### MgZnW2O8 (P2): the strain along [001] under uniaxial stress required for a given uniaxial stress

What strain along [001] under uniaxial stress brings the uniaxial stress of MgZnW2O8 (P2) to −5.4 GPa, within 0.5 GPa? This was settled by calculations with PBEsol, using VASP 6.6.1. The settings at which runs are possible are limited to -2.4, -1.2, +1.2 and +2.4 %.

A first run was made at +1.2 % and gave 2.5 GPa.
So far the value is too high. The next setting, −1.2 %, was picked on the side indicated by the fact that more stretching needs more tensile stress, and it gave −2.5 GPa.
From a straight line through the last two runs, the target is expected at about −2.6 %. The closest available setting is −2.4 %, and it gave −5.1 GPa.
This agrees with the target of −5.4 GPa within the tolerance. In total, three runs were made.